**Search among crystals of two elements for a given transverse speed of sound**

The search covers 11 crystals of two elements and looks for a transverse speed of sound of 2.64 km/s within 0.09 km/s. Each candidate is calculated in turn with PW91 in SIESTA. Each candidate's mean nearest-neighbour distance, as obtained in earlier calculations, is given here.

| candidate | structure | mean nearest-neighbour distance (Å) |
|---|---|---|
| MgTe | rock salt | 3.004 |
| MgAg | CsCl type | 2.879 |
| PdSi | CsCl type | 2.670 |
| TiZn | R-3m | 2.769 |
| TiN | rock salt | 2.129 |
| WN | NiAs type | 2.199 |
| InP | wurtzite | 2.589 |
| SrCl2 | fluorite | 3.050 |
| TaRu3 | Cu3Au type | 2.762 |
| LaGa2 | P6/mmm | 2.790 |
| LuIn3 | Cu3Au type | 3.261 |

Earlier results for crystals of two elements indicate that those with a larger mean nearest-neighbour distance mostly have a lower transverse speed of sound, and the search uses this.

The first candidate is TiZn, with a transverse speed of sound of 2.43 km/s. This is too low, so the next candidate has a smaller mean nearest-neighbour distance: PdSi, with 2.670 Å. It gives 1.63 km/s. The result for PdSi moved away from the target, against the rule of thumb, so mean nearest-neighbour distance is not all that counts. The search continues. Next, with a smaller mean nearest-neighbour distance: WN (2.199 Å), giving 3.79 km/s. Too high. A candidate with a larger mean nearest-neighbour distance is next, InP (2.589 Å), which gives 2.62 km/s. The crystal therefore meets the target 2.64 km/s, which completes the search.